At which biaxial strain in the (0001) plane does the density of Zr2NCl (P-6m2) reach 6.41 g/cm³, within 0.02 g/cm³? We answer this with PET-OMat-S calculations in UPET. Only the settings -1.2, 0, +1.2 and +2.4 % are available for runs.

Start with 0 %: the result is 6.27 g/cm³.

The value is too low. Since stretching a crystal usually lowers its density, the next setting to try is -1.2 %, which gives 6.41 g/cm³.

That is close enough to the target of 6.41 g/cm³, and we are done after two runs.